Goal: find among 10 films that contain nitrogen one with an electron affinity of 4.9 eV within 0.1 eV. Candidates are calculated one after another using WC in Quantum ESPRESSO. Structures come from an earlier relaxation with PBE.

For each candidate, the band gap is already known from earlier calculations. The values are:

```
candidate	crystal structure	film	band gap (eV)
ScAlN2(11-20)	P3m1	10.0 Å	2.2
LiAgSi4N6(110)	–	9 Å, Ag at the surface	1.9
GaN(110)	zinc blende	11.3 Å	1.4
InN(110)	zinc blende	10.7 Å	0.4
LiSi2N3(110)	–	9 Å, Li at the surface	3.6
NaLiSi4N6(110)	–	9 Å, Na at the surface	3.1
SrMg2N2(11-20)	P-3m1	7.3 Å	0.7
Si3N4(0001)	P6_3/m	7.3 Å	1.8
B2PN(11-20)	P3m1	8.7 Å	0.8
LiCuSi4N6(110)	–	9 Å, Cu at the surface	2.6
```

Among films that contain nitrogen, a larger band gap mostly goes with a smaller electron affinity. This is known from earlier results. The search uses it to pick candidates. Starting candidate: NaLiSi4N6(110), with 1.2 eV. The result is below the target. InN(110) has a smaller band gap (0.4 eV) and is tried next. It gives 4.9 eV. This is the crystal the search was for. The search ends.